## Adjusting biaxial strain in the (100) plane to obtain a given band gap for SnO2 (rutile)

This section determines the biaxial strain in the (100) plane at which SnO2 (rutile) attains a band gap of 0.272 eV, within 0.004 eV, using PBEsol calculations carried out in SIESTA. Calculations are available at -0.75, 0, +0.75 and +1.5 % and at no other settings.

The first run, at 0 %, gives 0.307 eV. Too high as it stands, the result leaves open which direction to take, so a second calculation follows at +0.75 %. It yields 0.283 eV.

The change was right in direction but too small. A run at +1.5 %, further along, yields 0.272 eV. With this result inside the tolerance, the search stops here, having taken three runs.